### Selecting from single layers by in-plane Young's modulus

Among 8 single layers, which reaches an in-plane Young's modulus of 74.37 N/m to within 2.00 N/m? Calculations with the unnamed plane-wave code at the PBEsol level, one crystal at a time, decide it. The mean nearest-neighbour distance of each candidate is known from earlier calculations and listed below.

| candidate | mean nearest-neighbour distance (Å) |
|---|---|
| GeSb2S4 | 2.631 |
| Zr2SeS3 | 2.563 |
| ZrTiSnSe6 | 2.590 |
| Pb3I5Cl | 3.070 |
| GeTe | 2.697 |
| ZrS2 | 2.549 |
| In2SeS | 2.550 |
| CrBrO | 2.126 |

Earlier results show that, for single layers, the in-plane Young's modulus is mostly lower when the mean nearest-neighbour distance is larger. This guides which candidate comes next.

We start with CrBrO, which gives 129.73 N/m. Above the target, hence ZrS2 next, whose mean nearest-neighbour distance of 2.549 Å is larger. Result: 75.42 N/m. The target, 74.37 N/m, is met within tolerance, so the search ends with this crystal after two runs.